I sought the biaxial strain in the (0001) plane at which the volume per atom of MoP (WC type) comes to 15.002 Å³ with a tolerance of 0.040 Å³, running PBE calculations in Quantum ESPRESSO 7.5 at several settings. The available data are limited to the settings 0, +1.2, +2.4 and +3.6 %.

I started the search at 0 %, where the value comes out as 14.511 Å³. The value so far is too low. Since stretching a crystal usually gives it more volume, I move to +1.2 %, which gives 14.756 Å³.

On a linear estimate from the last two runs, the target lies at about +2.4 %. The next run was therefore at +2.4 %, which is as close as the settings allow, and it gives 15.002 Å³. With this result inside the tolerance, no further runs are needed. The search took three runs.